### Crystals of three elements: locating a target elastic constant C44

Given 14 crystals of three elements, we look for one whose elastic constant C44 equals 79.06 GPa within 5.00 GPa, calculating candidates one by one with PET-OMat-S in UPET.

From earlier calculations, the candidates have the following mean nearest-neighbour distance:

| candidate | mean nearest-neighbour distance (Å) |
|---|---|
| AlGa4Sb5 (I-4) | 2.6918 |
| Ga3InSb4 (P-43m) | 2.7254 |
| CdAuSn2 (P-3m1) | 2.8715 |
| ZnBeS2 (P6_3mc) | 2.1763 |
| SrHfBi6 (P4/mmm) | 3.3764 |
| MgCdAg2 (Heusler) | 2.9095 |
| GdCo3Ni2 (P6/mmm) | 2.5045 |
| Ta2VN3 (P-6) | 2.0600 |
| ThRu2Sn2 (I4/mmm) | 2.7721 |
| Hf5SiN8 (I-4) | 1.9309 |
| WSiGe (I4mm) | 2.6503 |
| Co3Ni2Ru (P3m1) | 2.4750 |
| WTeO6 (P4/mmm) | 1.9196 |
| Zn5Hg3Se8 (P3m1) | 2.5234 |

Earlier results for crystals of three elements show that those with a larger mean nearest-neighbour distance mostly have a lower elastic constant C44. This guides the choice of the next candidate.

The first run concerns Ta2VN3 and gives 149.86 GPa. The value exceeds the target, so the choice moves to a larger mean nearest-neighbour distance. Ga3InSb4 (2.7254 Å) gives 32.04 GPa. A straight line through the last two results puts the target at a mean nearest-neighbour distance of about 2.4598 Å. Of the remaining candidates, Co3Ni2Ru comes nearest (2.4750 Å). It gives 82.91 GPa. The result meets the target of 79.06 GPa, so this is the crystal that was looked for.